At which biaxial strain in the (001) plane does the maximum atomic spin moment of TaCo5IrMo (Amm2) come to 0.773 μB, within 0.010 μB? Calculations with PBE in Quantum ESPRESSO answer this. The accessible settings are limited to 0, +1, +2 and +3 %.

A first calculation at 0 % returns 0.686 μB.
First run at an extreme setting: value too low. Remaining settings are all on one side. Next run: +1 %, result 0.766 μB.
The result meets the target of 0.773 μB within tolerance. The search ends after two runs.